Searching crystals of two elements for a target minimum direct gap

Which of these 14 crystals of two elements has a minimum direct gap of 5.8 eV, to within 0.2 eV? We find out by calculating candidates one after another with HSE06@PBE in GPAW 26.7.0. The geometries were taken as relaxed with rev-vdW-DF2, a different method from the one used for these results.

The mean atomic mass of each candidate is already known and is listed below.

```
candidate,structure,mean atomic mass (u)
IF3,Cmc2_1,46.0
BN,R3m,12.4
WS2,P6_3/mmc,82.7
PbBr2,Cmce,122.3
SnO,Cmce,67.4
PtS2,CdI2 type,86.4
GaN,Fmm2,41.9
PbO,Cmce,111.6
SnSe2,CdI2 type,92.2
Sb2O3,Pmmn,58.3
Sb2O3,P2_1/c,58.3
AsN,Cmc2_1,44.5
HCl,Cmc2_1,18.2
GaP,P-6m2,50.3
```

Among crystals of two elements, those with a higher mean atomic mass mostly have a smaller minimum direct gap, judging by earlier results. That shapes which candidate we try.

We start with WS2. Its minimum direct gap is 2.3 eV. Too low. Next is HCl, whose mean atomic mass is lower at 18.2 u, and it gives 7.2 eV. From the last two runs, a linear estimate suggests a mean atomic mass near 36.6 u. GaN is closest among the rest at 41.9 u, and it comes out at 2.9 eV. Summary of where the search ended: after three runs, the results and the guiding rule point to a mean atomic mass between 18.2 u and 41.9 u. None of the candidates we have not yet tried sits in that window. For reference, the nearest value we found was 7.2 eV, for HCl.